**Adjustment of biaxial strain in the plane normal to [001] to reach the required volume per atom of Sn (diamond)**

At which biaxial strain in the plane normal to [001] does the volume per atom of Sn (diamond) come to 33.83 Å³, within 0.03 Å³? LDA calculations in the unnamed code were used to find out. No runs could be made outside the settings -3, -2.5, -2, -1.5, -1, -0.5, 0, +0.5, +1, +1.5, +2, +2.5 and +3 %.

A first calculation at 0 % returned 33.93 Å³. It was known that stretching a crystal usually gives it more volume. As the current value was too high, the search moved to -1.5 %, which gave 33.42 Å³.

A straight-line estimate through the last two results gave roughly -0.29 %. Rounded to the nearest available setting, -0.5 %, this yielded 33.76 Å³. No setting met the tolerance. The target of 33.83 Å³ lay between the results for the neighbouring settings -0.5 % and 0 %, but neither result was close enough. The closest was -0.5 %, with 33.76 Å³. Linear interpolation between the two put the target at about -0.29 %.